I look for a mean nearest-neighbour distance of 2.690 Å, within 0.007 Å, among 11 crystals of space group F222 that contain silicon. Each candidate is calculated separately with PBEsol in VASP.

The mean atomic mass is known in advance for all candidates:

```
candidate   mean atomic mass (u)
ZrTiSi2Ge2                    57
TiNiSi4                       36
MoSiGe                        66
TiWSi4                        57
HfTiSi4                       56
ZrMoSi4                       50
TiVSi4                        35
CuAuHg2Si2                   120
ZrTiSi4                       42
TiNbSi2Ge2                    57
ZrSiGe                        64
```

I rely on a trend seen in earlier results for crystals of space group F222 that contain silicon: a higher mean atomic mass usually means a larger mean nearest-neighbour distance. Starting with HfTiSi4: 2.576 Å. That is below the target. Next is CuAuHg2Si2, with a higher mean atomic mass of 120 u. Result: 2.686 Å. That matches 2.690 Å, so the search ends here.